I looked for the pressure at which TiGeO3 (Amm2) has a band gap of 2.230 eV, allowing 0.007 eV either way, and used mBJ in VASP for every run. The geometries were relaxed with PBE in a separate step before I ran these calculations. Runs can be done at 0, 4, 8 and 16 GPa and at no other setting.

The first run, at 0 GPa, gave 2.255 eV. Starting from the extreme setting gave a result above the target, so there was only one direction left to go. I moved to 8 GPa, and the result was 2.180 eV. The last two runs put the target at about 2.7 GPa on a straight line. At 4 GPa, the nearest available setting, I got 2.233 eV. Since this lies within the tolerance, no further runs were needed. The search took three runs in total.